At which share of As replaced by P does the Poisson's ratio of CaAgAs (P-62m) come to 0.327, within 0.001? Calculations with SevenNet-0 in SevenNet 0.13.0 answer this. For this exercise, the available settings are limited to 0, 33.3, 66.7 and 100 %.

The search begins at 66.7 %, which gives 0.339. At this point the result is too high, but one run cannot show the direction. A second run at 100 % yields 0.346. Drawing a straight line through the last two results gives an estimate of about 10 %. We run at 0 %, the nearest available setting, and get 0.327. This result lies within the tolerance, and the search ends here.